Which biaxial strain in the (001) plane gives NaBiP2Se6 (P2_1) a density of 4.776 g/cm³, within 0.005 g/cm³? Runs with PBE in GPAW are used to find it. Runs are available only at -1, -0.5, 0, +0.5 and +1 %.

Starting at 0 %, the calculation gives 4.753 g/cm³. So far the result is too low. Because stretching a crystal usually lowers its density, the search moved to -1 %. That run gave 4.803 g/cm³. A straight line through the last two results meets the target near -0.46 %. The run at -0.5 % gives 4.778 g/cm³. The target of 4.776 g/cm³ is reached within the tolerance. The search ends here after three runs.